For BiSbS3 (single layer), the question is which biaxial strain in its plane gives a mean nearest-neighbour distance of 2.7659 Å, to within 0.0009 Å. It is answered with PET-OMat-S calculations in UPET. The available settings are limited to 0, +0.8, +1.6 and +2.4 %.

The first run, at 0 %, gives 2.7534 Å. With the result too low and given that stretching a crystal usually moves its atoms apart, the search moves to +0.8 %: 2.7595 Å. A linear estimate from the last two runs puts the target near +1.64 %. The closest setting available, +1.6 %, gives 2.7656 Å. The result is close enough to the target, and no further runs are needed.

Table of runs, in order of execution:

```
strain (%)	mean nearest-neighbour distance (Å)
0	2.7534
0.8	2.7595
1.6	2.7656
```